# Strain along [11-20] under uniaxial stress as a handle on the density of Bi2Te2S (R-3m)

We look for the strain along [11-20] under uniaxial stress that gives Bi2Te2S (R-3m) a density of 7.382 g/cm³, within 0.004 g/cm³, using r2SCAN+rVV10 calculations in the unnamed code. For this exercise, the available settings are limited to -3, -2, -1 and 0 %.

The search begins at 0 %, which gives 7.357 g/cm³. So far the result is too low, and it is known that stretching a crystal usually lowers its density. The search therefore continues with -1 % and obtains 7.383 g/cm³. With this, the result is within the tolerance and we stop after two runs. For exactly 7.382 g/cm³, interpolation between the runs gives a setting of about -0.96 %.